Using LDA in SIESTA, we calculate the mean nearest-neighbour distance of B2PN (R3m) at several values of the biaxial strain in the (0001) plane until it reaches 1.6836 Å, within 0.0010 Å. Here the available settings are -2, -1, 0, +1 and +2 %, and results exist for no others.

We begin at 0 % and obtain 1.6757 Å. As the value we have is too low, we use the fact that stretching a crystal usually moves its atoms apart to decide where to go next. This points to +1 %, for which the calculation gives 1.6829 Å. That is close enough to the target, and the search is complete after two runs.